Calculations with vdW-DF-cx in SIESTA are used to track down the pressure at which the band gap of PbSb2O6 (P-31m) comes to 1.587 eV, allowing a margin of 0.004 eV. Because runs can only be performed at 0, 3, 6 and 12 GPa, the question comes down to choosing among these settings.

A first calculation at 0 GPa yields 1.676 eV. The search began at the edge of the range, where the result turned out too high. That narrowed the options to settings on one side only, and the following run, with 6 GPa, gives 1.600 eV. That moved in the right direction without quite getting there, and a run further on at 12 GPa gives 1.586 eV. That falls inside the tolerance, which brings the search to a close. Interpolation suggests that precisely 1.587 eV corresponds to a setting of about 11.57 GPa.